Goal for Cd3TeS2 (Cmc2_1): find the strain along [100] under uniaxial stress that gives a band gap of 0.739 eV, to within 0.005 eV. Runs are done in GPAW at the WC level. Structures used here were first relaxed at the r2SCAN level. The available settings are 0, +1.2, +2.4 and +3.6 %, and no others can be run.

Beginning with +1.2 %, the value comes out at 0.780 eV. With the value above target, the next run goes to +2.4 % to see the trend. It gives 0.752 eV. Moving further in the same direction, to +3.6 %, gives 0.725 eV. Neither +2.4 % nor +3.6 % comes within the tolerance, though 0.739 eV lies between their results and no setting lies between them. Nearest: +2.4 %, with 0.752 eV. Drawing a straight line between the results gives about +3.0 %.